## Finding the share of Ta replaced by Hf that gives Ta3Si2Ge4 (C222) a chosen lattice parameter b

For Ta3Si2Ge4 (C222), we search for the share of Ta replaced by Hf that gives a lattice parameter b of 8.64 Å, within 0.01 Å, using rev-vdW-DF2 as implemented in CP2K 2026.2. We compute this quantity only at 0, 33.3, 66.7 and 100 %.

The search begins at 0 %, which yields 8.58 Å.
Because the first run sits at an extreme setting and its value falls short of the target, every remaining candidate lies on one side. The next run uses 66.7 % and yields 8.72 Å.
Drawing a straight line through the two latest results places the target at about 29 %. At the nearest setting, 33.3 %, we find 8.64 Å.
This run satisfies the tolerance and completes the search.